Determination of the share of Zn replaced by Mg that gave ZnO (zinc blende) the wanted longitudinal speed of sound

The task was to find the share of Zn replaced by Mg at which the longitudinal speed of sound of ZnO (zinc blende) reached 6.43 km/s, within 0.09 km/s. This was determined with PBEsol calculations in VASP. The available runs covered 0, 25, 50, 75 and 100 %, and nothing in between or beyond.

A first calculation at 75 % returned 7.26 km/s.

Too high. A further run at 25 % was made to establish the direction and returned 6.21 km/s.

The runs at 25 % and 75 % fell on either side of the target. The intermediate setting 50 % gave 6.66 km/s.

No setting met the tolerance. The target of 6.43 km/s lay between the results for the neighbouring settings 25 % and 50 %, but neither result was close enough. The closest was 25 %, with 6.21 km/s. Linear interpolation between the two put the target at about 37 %.